Goal for ZnBe3Se3S (R3m): find the share of Se replaced by Te at which its lattice parameter a reaches 7.8674 Å, within 0.0300 Å. We calculate this with r2SCAN+rVV10 in the unnamed plane-wave code. The available settings are limited to 0, 33.3, 66.7 and 100 %, and the answer must be sought among these.

The first run, at 0 %, gives 7.3542 Å.

Since the first run already used an extreme setting and its value was too low, the search can only move one way. 33.3 % is next and gives 7.5291 Å.

Drawing a straight line through the last two points puts the target near 98 %. So next is 100 %: 7.8601 Å.

That matches 7.8674 Å within the tolerance. Search finished.